We seek the pressure at which the band gap of InAgO2 (R-3m) comes to 0.39 eV, within 0.01 eV. Each run is a calculation with WC in SIESTA. Only the settings 0, 5, 10 and 20 GPa can be computed.

At 0 GPa, the calculation yields 0.18 eV. The opening run sat at one end of the range of settings. Its value is too low. This leaves only the settings on one side. The search continues with 10 GPa, which yields 0.31 eV.

By a linear estimate, the target lies at about 16.2 GPa. The closest setting we can use is 20 GPa, which gives 0.39 eV. The tolerance is satisfied. The search therefore ends.